Our goal is a minimum direct gap of 2.194 eV, within 0.090 eV, among 10 crystals of space group R3m that contain sulfur. We run r2SCAN in the unnamed code on one candidate at a time. The geometries come from an earlier relaxation with PBEsol.

We already know the mean atomic mass of all candidates. Here it is:

```
candidate  mean atomic mass (u)
Zn3Hg2S5                  75.76
Mg5Se2S3                  37.56
Mg4CdS5                   36.99
ZnHgSeS                   94.25
Zn4Se3S                   66.31
Zn5Te3S2                  77.38
Cd5Se2S3                  81.62
Zn4CdS5                   53.42
Zn5Se2S3                  58.10
Mg5Zn3S8                  35.88
```

For crystals of space group R3m that contain sulfur, earlier results suggest that the mean atomic mass and the minimum direct gap move in opposite directions: a higher mean atomic mass mostly means a smaller minimum direct gap. The choice of candidate follows this rule. The first candidate is Zn3Hg2S5, and its minimum direct gap comes out as 0.746 eV. We are below the target. The next crystal, Mg5Se2S3, has a lower mean atomic mass (37.56 u) and gives 3.451 eV. A straight line through the last two results puts the target at a mean atomic mass of about 55.31 u. Among the remaining candidates, Zn4CdS5 comes nearest (53.42 u), and it gives 2.175 eV. This crystal meets the target of 2.194 eV within the tolerance, so we stop after three runs.